### Biaxial strain in the (0001) plane as a means of setting the mean nearest-neighbour distance of Cd5Te4Se (R3m)

Using VASP 6.6.1 with PBEsol, we determine the biaxial strain in the (0001) plane at which the mean nearest-neighbour distance of Cd5Te4Se (R3m) comes to 2.7727 Å, allowing a tolerance of 0.0020 Å. Runs are limited to -1.6, -0.8, 0, +0.8 and +1.6 %, and no intermediate settings are available.

The initial calculation at 0 % yields 2.7570 Å. Physically, stretching a crystal usually moves its atoms apart. As the value so far is too low, the next run was made with +1.6 %, which yields 2.7714 Å. This agrees with the target of 2.7727 Å within the tolerance, and the search ends after two runs.